The task is to pick out, among 10 crystals with the rock-salt structure, one with a lattice parameter a of 4.35 Å, within 0.09 Å. Each candidate is calculated in turn with BLYP+D4 in VASP.

The following table gives the known mean atomic mass for every candidate.

```
candidate  mean atomic mass (u)
TaC                        96.5
MnO                        35.5
GaN                        41.9
SnTe                      123.2
CdO                        64.2
TlF                       111.7
NiO                        37.3
HgTe                      164.1
PbTe                      167.4
MgS                        28.2
```

Among crystals with the rock-salt structure, the mean atomic mass and the lattice parameter a tend to rise together in earlier results, so a higher mean atomic mass points to a larger lattice parameter a. This helps decide where to look.

The search starts with HgTe, which gives 6.13 Å.

Being too high, the result points towards a lower mean atomic mass, so CdO is tried next. Its mean atomic mass is 64.2 u, and it yields 4.77 Å.

Following a straight line through the last two points leads to a mean atomic mass of about 33.3 u. The best match left is MnO, with 35.5 u, and the calculation returns 4.39 Å.

The result sits close enough to the target to settle the matter, and the search ends with this crystal after three runs.